The question here is at which biaxial strain in the (0001) plane the volume per atom of GaAlAs2 (R3m) reaches 22.281 Å³, to within 0.040 Å³. We answer it with PBEsol calculations in VASP. Any answer must be taken from the settings that can actually be run, which are -2.4, -1.6, -0.8 and 0 %.

We start at −2.4 %, which gives 22.000 Å³.

As stretching a crystal usually gives it more volume, and the result so far is too low, −1.6 % is tried next. It yields 22.267 Å³. The result lies within the tolerance, which ends the search after two runs.